**Which of the crystals of space group P-4m2 has the wanted lattice thermal conductivity at 300 K**

Among 10 crystals of space group P-4m2, we look for a lattice thermal conductivity at 300 K of 15.4 W/(m K) within 1.0 W/(m K). Candidates are run one after another, with PET-OMat-S+D3(BJ) in UPET. For each candidate, the Debye temperature is known from earlier calculations:

| candidate | elastic Debye temperature (K) |
|---|---|
| YInN2 | 306.43 |
| Ga2AsP | 362.81 |
| AlGaIn2As4 | 273.02 |
| YScN2 | 393.56 |
| Zn3CdO4 | 320.69 |
| AlGaIn2Sb4 | 210.00 |
| YGaN2 | 345.58 |
| AlInAs2 | 287.16 |
| CuInS2 | 271.87 |
| AlGaIn2P4 | 350.58 |

Earlier results for crystals of space group P-4m2 show that a higher Debye temperature mostly goes with a higher lattice thermal conductivity at 300 K. This guides the choice.

First candidate: AlInAs2, with 20.4 W/(m K). Too high. Next is CuInS2, whose Debye temperature is lower, at 271.87 K. The result is 9.6 W/(m K). The linear estimate is a Debye temperature of about 280.08 K. The closest remaining candidate is AlGaIn2As4, at 273.02 K, which gives 15.6 W/(m K). This is the crystal we wanted. We stop here.